The maximum atomic spin moment of crystals of space group P4mm that contain germanium and the search for a wanted value

The task is to find one of 8 crystals of space group P4mm that contain germanium whose maximum atomic spin moment is 0.57 μB, within 0.10 μB. The maximum atomic spin moment is obtained from calculations with rev-vdW-DF2 in VASP 6.6.1, made for a single candidate at a time.

Earlier calculations provide the volume per atom for every candidate, as collected below.

```
candidate    volume per atom (Å³)
CdCuGe2O4                   12.96
Cr2GePbO6                   12.49
Ni2Ru2SiGe                  12.74
MnGeO2                      13.64
CuGe2Sn3O6                  16.13
Mn2GePbO6                   11.82
CuGe2Pb3O6                  16.90
Zn2Cu3Ge3O8                 13.83
```

Earlier results for crystals of space group P4mm that contain germanium show that those with a larger volume per atom mostly have a smaller maximum atomic spin moment. This guides the choice among the candidates.

The first candidate is CuGe2Pb3O6, whose maximum atomic spin moment comes out as 0.08 μB.

Since the result falls short of the target, we turn to a smaller volume per atom and take CuGe2Sn3O6, with 16.13 Å³, which gives 0.09 μB.

This is too low, so a crystal with a smaller volume per atom comes next: Zn2Cu3Ge3O8, whose volume per atom is 13.83 Å³. It gives 0.11 μB.

As the last result is too low, we move to CdCuGe2O4, whose volume per atom is smaller at 12.96 Å³, and obtain 0.48 μB.

With this value inside the tolerance, the crystal in question has been found.